## Fermi velocity of Zr2CN (R-3m) as a function of biaxial strain in the (0001) plane

Target: a Fermi velocity of 8.064 ×10⁵ m/s (tolerance 0.007 ×10⁵ m/s) for Zr2CN (R-3m), adjusted through the biaxial strain in the (0001) plane. Method: PW91, SIESTA. All crystal structures were relaxed beforehand with PBE. Calculations are available only at 0, +0.5, +1 and +1.5 %.

At 0 %, the first calculation yields 8.099 ×10⁵ m/s. A value that is too high at the very end of the range leaves only the settings on one side to be tried, and the search accordingly moved to +0.5 %, where the result was 8.065 ×10⁵ m/s. The result agrees with the target of 8.064 ×10⁵ m/s within the tolerance, so no further runs were made.